### The transverse strain of Sr2MnO3 (Immm) as a function of strain along [010] under uniaxial stress

At which strain along [010] under uniaxial stress does the transverse strain of Sr2MnO3 (Immm) reach −0.24 %, within 0.03 %? We answered this with calculations using HSE06 in the unnamed plane-wave code. The available runs are restricted to -1, -0.5, +0.5 and +1 %, and intermediate settings were not computed.

The first run, at −0.5 %, gives 0.13 %. The value so far is too high, and since a crystal that is stretched in one direction usually shrinks across it, the next run moved to +1 %, which gave −0.25 %. The result falls within the tolerance, so no further runs are needed. In total the search took two runs. By interpolation between the runs, −0.24 % itself corresponds to about +0.961 %.